### Target band gap of NaMgF3 (Pnma): scan over strain along [100] under uniaxial stress

The aim was to find the strain along [100] under uniaxial stress at which the band gap of NaMgF3 (Pnma) reached 6.93 eV, within 0.01 eV. This was answered with PBE calculations in GPAW 26.7.0. The structures used here came from an earlier relaxation with PBEsol. No runs were possible between or beyond the listed settings, which were 0, +1.5, +3 and +4.5 %.

A first run at 0 % gave 7.04 eV. After the first run at an extreme setting gave a value that was too high, the search was limited to settings on one side. The result for +3 % was 6.93 eV. The result fell within the tolerance, and no further runs were needed.